# Matching a desired longitudinal speed of sound within crystals that contain copper

Among 10 crystals that contain copper, the one with a longitudinal speed of sound of 5.643 km/s, within 0.090 km/s, was sought. The longitudinal speed of sound was calculated for one candidate at a time with PBEsol in Quantum ESPRESSO. For all candidates, the mean atomic mass is known in advance, as listed below.

| candidate | structure | mean atomic mass (u) |
|---|---|---|
| SrCu2Se2 | I4/mmm | 75 |
| TiAlCu2 | Heusler | 50 |
| InCu3Rh2O6 | C2/m | 51 |
| ScInCu2O4 | P-3m1 | 44 |
| Hf2Cu | I4/mmm | 140 |
| MgCuO2 | P-4m2 | 30 |
| LiCu2Si | Heusler | 41 |
| CaCu5 | P6/mmm | 60 |
| CuScO2 | R-3m | 35 |
| GaCuS2 | I-42d | 49 |

The selection was guided by earlier results for crystals that contain copper, in which a higher mean atomic mass is mostly accompanied by a lower longitudinal speed of sound.

The first candidate is Hf2Cu, whose longitudinal speed of sound was calculated as 4.074 km/s. This result is too low, so a candidate with a lower mean atomic mass was taken next: CaCu5, with a mean atomic mass of 60 u. It gave 5.015 km/s. Too low a result led to the choice of a crystal with a lower mean atomic mass, namely LiCu2Si (41 u), which yielded 5.931 km/s. A straight line through the last two results indicates a mean atomic mass near 47 u. Among those left, GaCuS2 (49 u) is nearest and gave 5.581 km/s. Since the result corresponds to the target of 5.643 km/s, this crystal was taken as the one sought.